**Finding the shear strain ε_xy at which CaSe (rock salt) reaches a target minimum direct gap**

The goal is to find the shear strain ε_xy that brings the minimum direct gap of CaSe (rock salt) to 2.95 eV, with a tolerance of 0.01 eV. Each run is a PBE calculation in the unnamed plane-wave code. You can only run the calculation at the following settings: 0, +0.29, +0.57, +0.86, +1.14, +1.43, +1.71 and +2 %.

Our first run is at +1.43 %. The result is 2.88 eV. This value is below the target. With only one point, the direction is not yet clear, so we try +2 % next and get 2.82 eV. Fitting a straight line through the last two runs gives about +0.76 % for the target. The next run is therefore at +0.86 %, the nearest available setting, and gives 2.93 eV. The linear estimate from the last two runs is about +0.65 %. Of the available settings, +0.57 % is nearest. It gives 2.95 eV. That is close enough to the target of 2.95 eV, and we stop after four runs.